Using CP2K with PBE, the formation energy is calculated for one candidate at a time, to find which of 10 crystals of four elements has a value of −1.78 eV/atom, within 0.10 eV/atom.

Earlier calculations give the volume per atom for every candidate, as shown in the following table.

| candidate | volume per atom (Å³) |
|---|---|
| ZrHf2TiN4 (I-4m2) | 11.353 |
| LuAlGa2S6 (R3) | 19.875 |
| AlGa3PN3 (P3m1) | 13.626 |
| TiSi2SnO8 (I-4m2) | 10.582 |
| Sr2ZrTiO6 (P4/mcc) | 13.363 |
| BaZrPb2O7 (Imma) | 15.326 |
| ZnCdHgTe3 (Imm2) | 34.573 |
| Ba2HfPbO6 (Fm-3m) | 15.679 |
| In4BAs2P3 (R3m) | 24.982 |
| Cs2Cd3SeN2 (P6/mmm) | 37.707 |

Previous results for crystals of four elements indicate that the formation energy is mostly higher where the volume per atom is larger. This relation guided the search. The first candidate is AlGa3PN3, and its formation energy comes out as −0.47 eV/atom. The value is too high. The next choice is therefore TiSi2SnO8, which has a smaller volume per atom of 10.582 Å³, and its result is −2.32 eV/atom. A straight line through the two latest results points to a volume per atom near 11.471 Å³. The remaining candidate closest to this is ZrHf2TiN4 (11.353 Å³). The calculation yields −1.78 eV/atom. This is within the tolerance of the target, so this crystal is the one that was looked for.